For ZrTi5N4O6 (Cm), the biaxial strain in the (001) plane was sought at which the calculated density equals 4.176 g/cm³ within 0.006 g/cm³. All runs used MACE-MPA-0+D3(BJ) in MACE. At -1, -0.5, 0, +0.5 and +1 %, and at no other setting, runs could be performed.

A value of 4.231 g/cm³ is obtained in the first run, at −1 %. Given that stretching a crystal usually lowers its density, and that the value so far is too high, the next setting is 0 %. It gives 4.175 g/cm³. Since this is within the tolerance, no further runs are needed, and the search is complete after two runs. An interpolation between the runs places the exact value of 4.176 g/cm³ at roughly −0.018 %.